The aim is the share of Au replaced by Co at which Au (fcc) has a mean nearest-neighbour distance of 2.6217 Å (tolerance 0.0200 Å). Runs were done with EAM in LAMMPS. There are no runs outside 0, 50, 75 and 100 %, so intermediate settings cannot be checked.

Starting at 0 % gives 2.8850 Å.

Too high at the extreme setting means the remaining settings are all on one side. The next run uses 50 % and returns 2.6813 Å.

From a linear estimate the target lies at about 65 %, so next is 75 %, the closest available. It gives 2.6128 Å.

That is within the tolerance of the target, so the search stops here after three runs.